### A crystal with a chosen band gap from among crystals of space group Cm

This search covers 11 crystals of space group Cm and targets a band gap of 2.1 eV within 0.2 eV. The band gap is calculated for each candidate in turn, with r2SCAN in VASP 6.6.1. Structural relaxation was done separately, with PBE.

For all candidates, the mean atomic mass is known in advance:

| candidate | mean atomic mass (u) |
|---|---|
| AlGa4P5 | 46 |
| ZrHf2Ti2N5 | 61 |
| AlGa5Sb6 | 92 |
| Al2GaP3 | 36 |
| TaNbCN | 75 |
| ScAlO3 | 24 |
| Zn3CdO4 | 47 |
| InCd2SbS4Br2 | 75 |
| Si7Ge3Sn2 | 54 |
| YAlO3 | 33 |
| Tl3SeS2N | 110 |

We are guided by a trend from earlier results for crystals of space group Cm: a higher mean atomic mass mostly comes with a smaller band gap.

Our first calculation, for AlGa5Sb6, yields 0.3 eV.

Since the value falls short, we try ZrHf2Ti2N5, whose mean atomic mass is lower at 61 u. It gives 0.0 eV.

For ZrHf2Ti2N5, the value went the wrong way despite its mean atomic mass, which shows that other factors matter too. The search goes on. Since the value falls short, we try ScAlO3, whose mean atomic mass is lower at 24 u. It gives 4.5 eV.

A linear estimate from the last two points suggests a mean atomic mass near 44 u. Of those left, AlGa4P5, at 46 u, comes closest and yields 1.9 eV.

This crystal fits the search, and no further candidates need to be checked.